Locating the biaxial strain in the (0001) plane that yields a desired maximum zone-centre phonon frequency without LO shift for GaAlAs2 (P3m1)

For GaAlAs2 (P3m1), we vary the biaxial strain in the (0001) plane until the maximum zone-centre phonon frequency without LO shift matches 297.01 cm⁻¹ to within 0.80 cm⁻¹, calculated with SevenNet-0+D3(BJ) in SevenNet. Calculations are available only at -2, -1, 0, +1 and +2 %.

A first calculation at -2 % returns 312.71 cm⁻¹.

The first run used a setting at one end of the available range and gave a value above the target, so only settings on one side remain. The next run, at 0 %, gives 304.36 cm⁻¹.

The last two results, joined by a straight line, meet the target at roughly +1.8 %. At +2 %, the nearest setting, the calculation yields 297.29 cm⁻¹.

This lies within the tolerance, and the search ends after three runs.